This part of the work searches over biaxial strain in the (001) plane for In2Ge2O7 (C2/m) until its maximum zone-centre phonon frequency without LO shift matches 968 cm⁻¹ to within 1 cm⁻¹, using PBEsol calculations in the unnamed plane-wave code. Only 0, +0.5, +1 and +1.5 % are open to us as settings for the runs.

Starting from +0.5 %, we get 976 cm⁻¹. Too high so far. To see which way the value moves, we ran a second point at +1 % and got 972 cm⁻¹.

The linear estimate from the two most recent runs is about +1.50 %, so we went to the nearest available setting, +1.5 %. That gives 969 cm⁻¹. We are now within the tolerance of the target, so no further runs are needed. In total the search took three runs.